### Biaxial strain in the (001) plane as a control on the strain normal to the plane of Li2AlNiO4 (C2/m)

Using PET-OMat-S in UPET, we searched for the biaxial strain in the (001) plane giving a strain normal to the plane of -1.00 % for Li2AlNiO4 (C2/m), to within 0.30 %. The search was limited to the settings for which runs were possible, namely -3, -1.5, +1.5 and +3 %.

The search began at +3 %, with a result of -1.54 %.

-1.5 % came next and gave 0.81 %. It was chosen because the value had been too low and a crystal that is stretched in a plane usually gets thinner across it.

A linear estimate from the last two runs put the target near +2.0 %, so we ran at +1.5 %, the closest setting available. It gave -0.81 %.

This was within the tolerance, and the search ended after three runs.